Using PBEsol in Quantum ESPRESSO, we calculate the density of 14 crystals that contain carbon one by one until a value of 14.45 g/cm³, within 0.50 g/cm³, turns up.

The mean atomic mass of each candidate is already known and listed below:

```
candidate	structure	mean atomic mass (u)
Ta2WCN2	P-6m2	98
CsC8	P6/mmm	25
TiSiCO6	P2	20
Zr2Al4C5	R-3m	32
V2W2B3C	Cm	64
HfWCN	P3m1	97
Sc2BC2	I4/mmm	25
Hf2TiC3	Immm	73
La6ZnPbC2	P4/mmm	113
Hf4CN	Cmmm	123
SrAgCO3F	P-6m2	39
Si2SnCO8	Pmmm	26
TaW2CN2	P3m1	98
Ti3Nb3C4	P-3m1	47
```

Earlier results for crystals that contain carbon point to a trend. A higher mean atomic mass mostly comes with a higher density, so we pick candidates accordingly.

The calculation for Zr2Al4C5, our first candidate, gives a density of 4.45 g/cm³. Because the result is too low, Ta2WCN2 is calculated next. Its mean atomic mass of 98 u is higher, and it yields 15.27 g/cm³. A linear estimate based on the last two results gives a mean atomic mass of about 93 u. The closest remaining candidate, HfWCN with 97 u, gives 14.64 g/cm³. The result is close enough to 14.45 g/cm³, so we have found the crystal we were after.